The ionisation energy across films that contain oxygen and the search for a match

Our target is an ionisation energy of 4.1 eV, within 0.1 eV, among 16 films that contain oxygen. Candidates are calculated one at a time with PBEsol in VASP.

The mean nearest-neighbour distance of each candidate is known from earlier calculations and is listed below.

\begin{tabular}{lrrr}
\hline
candidate & crystal structure & film & mean nearest-neighbour distance (Å) \\
\hline
VSbO4(100) & I-4m2 & 3.9 Å & 1.804 \\
LiAlO2(001) & P4\_12\_12 & 11.0 Å & 1.772 \\
InAu3O2(0001) & R-3m & 6.8 Å & 2.070 \\
CsInO2(11-20) & P6\_3/mmc & 6.8 Å & 2.276 \\
Li2TaSbO6(11-20) & R-3 & 7.8 Å & 1.919 \\
Li8Ag2O5(111) & – & 13 Å, Ag at the surface & 2.012 \\
KGdO2(11-20) & R-3m & 7.0 Å & 2.293 \\
BaSrHfTiO6(100) & I-4 & 5.7 Å & 2.015 \\
TiGe2O6(001) & C2 & 5.8 Å & 1.721 \\
La2Si3N4O3(100) & P-42\_1m & 11.7 Å & 1.775 \\
GaInO3(0001) & R-3 & 9.4 Å & 1.986 \\
Mg2ZnGeO4(110) & – & 8 Å, Ge at the surface & 2.092 \\
HfTiO4(010) & P2\_12\_12 & 5.1 Å & 1.856 \\
Y2ScAlO6(11-20) & P-6m2 & 3.5 Å & 1.946 \\
KIO3(11-20) & R3m & 6.2 Å & 2.001 \\
YTaO4(100) & P2\_1 & 15.3 Å & 2.012 \\
\hline
\end{tabular}

Among films that contain oxygen, a larger mean nearest-neighbour distance has mostly gone together with a lower ionisation energy in earlier results. This trend guides which candidate we try next.

For GaInO3(0001), the first candidate, we obtain 6.4 eV. The result exceeds the target, which points to a larger mean nearest-neighbour distance. We therefore take KGdO2(11-20) (2.293 Å) and obtain 3.3 eV. Following a straight line through the previous two results, the target lies at a mean nearest-neighbour distance of about 2.214 Å. We therefore take CsInO2(11-20), whose mean nearest-neighbour distance of 2.276 Å is closest among the rest, and obtain 4.2 eV. The result falls within the tolerance, so this is the crystal the search was after.